The aim of this part is to find the pressure at which the Fermi velocity of Zn (hcp) reaches 14.718 ×10⁵ m/s, to within 0.020 ×10⁵ m/s, using PBEsol calculations in Quantum ESPRESSO. Only the settings 0, 2, 4, 6 and 8 GPa were available for the runs.

A first run was made at 0 GPa and gave 14.458 ×10⁵ m/s. A value below the target was obtained in the first run, which used a setting at one end of the range. The search is therefore continued on the one remaining side, with 2 GPa. The result is 14.602 ×10⁵ m/s. Drawing a straight line through the last two results, the target would be reached at about 3.6 GPa. The closest setting available is 4 GPa, and it gives 14.708 ×10⁵ m/s. As this falls within the allowed deviation from 14.718 ×10⁵ m/s, the search stopped here, having taken three runs in total.